# Locating a given volume per atom among crystals of space group Cm

Out of 10 crystals of space group Cm, the search looks for one with a volume per atom of 25.993 Å³ ± 0.400 Å³. Each candidate is calculated in turn with PBE+D3(BJ) in GPAW. The candidates and their known mean atomic mass are as follows.

```
candidate      mean atomic mass (u)
Zr2Se3S                          75
Ti2Se3S                          61
Ge2Se3S                          69
Hf2Se3S                         104
AlInTe3                         105
ZrHf3Te4Se2S2                   113
FeSbS4                           51
Bi5SbTe8Se                      151
Ta2AsPS6                         66
Ta2Nb2Se7S                       94
```

Earlier results for crystals of space group Cm show that those with a higher mean atomic mass mostly have a larger volume per atom. This guides the choice of the next candidate.

1. FeSbS4 is taken first. Its volume per atom comes out as 19.078 Å³.
2. Since the result is below target, Ta2Nb2Se7S is chosen for its higher mean atomic mass of 94 u. It gives 21.056 Å³.
3. This result is too low. A crystal with a higher mean atomic mass is therefore next. This is ZrHf3Te4Se2S2, with a mean atomic mass of 113 u. It gives 26.100 Å³.

The search therefore ends with this crystal, having required three runs in total.